We look for the pressure at which CoSi2 (fluorite) has a density of 5.12 g/cm³. A result within 0.01 g/cm³ of this counts as a match. All runs use PBE in the unnamed plane-wave code. We cannot choose any setting we like here. The only ones we can run are 0, 3, 6 and 12 GPa.

The first run, at 0 GPa, gives 4.97 g/cm³.

The value so far is too low. We know that pressure raises the density, so the next setting should lie on the side this points to. We try 6 GPa, which gives 5.12 g/cm³.

That result lies within the tolerance, and we can stop here. The search took two runs.